The task is to find the biaxial strain in the (001) plane at which AlIn2Sb2As (Imm2) has a maximum zone-centre phonon frequency without LO shift of 301.7 cm⁻¹, to within 0.7 cm⁻¹. I use SevenNet-0 in SevenNet 0.13.0 for the runs. The workflow only runs at a fixed set of settings, so I can choose among -4.5, -3, -1.5 and 0 % and no other values.

Starting at 0 %, I get 296.4 cm⁻¹. Because the first run, at the end of the range, gave a value that was too low, I could only move in one direction. I chose −1.5 % and obtained 301.7 cm⁻¹. The value is within the tolerance, which completes the search in two runs.